We search for the biaxial strain in the (001) plane at which the energy above the undeformed crystal of AsF5 (I4/m) reaches 0.73 meV/atom within 0.10 meV/atom, computing each run with PBE+D3(BJ) in VASP 6.6.1. The setup permits runs at -1.6, -0.8, +0.8 and +1.6 %. No intermediate or further settings enter the calculation.

We start at +1.6 % and obtain -0.79 meV/atom.

The first run uses the outermost setting and returns a value that is too low, so every remaining candidate lies on one side of it. The next run uses -0.8 % and gives 0.70 meV/atom. This lies within the tolerance, and the search ends after two runs.